Screening crystals of space group P3m1 that contain selenium by band gap

I searched 11 crystals of space group P3m1 that contain selenium for a band gap of 0.56 eV, allowing 0.08 eV either way, calculating one candidate at a time with HSE06 in VASP. I took the crystal structures as relaxed with PBE and did not relax them again.

Here are the candidates with their mean atomic mass, which I had before the search.

```
candidate   mean atomic mass (u)
Be3HgSeS3                   50.3
Cd3HgSe2S2                  95.0
LaAgSeO                     85.4
Cd2HgTe2Se                 126.6
ZnCdSe2                     83.9
Cd3Te2Se                   111.9
MgZn2Te2Se                  81.5
Hg3Te2Se                   156.0
CdHg2Se3                   125.1
Zn3Te2Se                    88.4
BeCdTeSe                    82.0
```

I chose candidates using a trend from earlier results for crystals of space group P3m1 that contain selenium. Within this group, a higher mean atomic mass is mostly accompanied by a smaller band gap.

I started with LaAgSeO, whose band gap came out as 0.92 eV. To bring the value down, I turned to a crystal with a higher mean atomic mass. That was Cd3HgSe2S2, at 95.0 u, which gave 0.94 eV. The result for Cd3HgSe2S2 moved away from the target, against the rule of thumb, so the mean atomic mass is not all that counts here. I carried on with the search regardless. Since the result was too high, the next candidate needed a higher mean atomic mass. I chose Cd3Te2Se, with 111.9 u, and got 1.06 eV. Cd3Te2Se did not follow the rule of thumb: its result moved away from the target. So the mean atomic mass is only part of the picture, and the search continued. Since the result was too high, the next candidate needed a higher mean atomic mass. I chose Cd2HgTe2Se, with 126.6 u, and got 0.58 eV. Since this result is within the tolerance, I stopped here. This is the crystal the search was for.